The question here is at which biaxial strain in the (001) plane the volume per atom of SrCaRu2O6 (I-42m) reaches 12.12 Å³, within 0.01 Å³. We answer it with MACE-MPA-0 calculations in MACE 0.3.16. Only a fixed set of settings is available for runs, namely -2.4, -1.6, -0.8 and 0 %.

Starting at −1.6 %, we get 12.02 Å³. Running 0 % next gives 12.19 Å³. The choice of side comes from the fact that stretching a crystal usually gives it more volume, and the value before it was too low. A linear estimate based on the last two runs lands at about −0.66 %. The run at the nearest setting, −0.8 %, gives 12.11 Å³. This is close enough to the target of 12.12 Å³, which ends the search after three runs.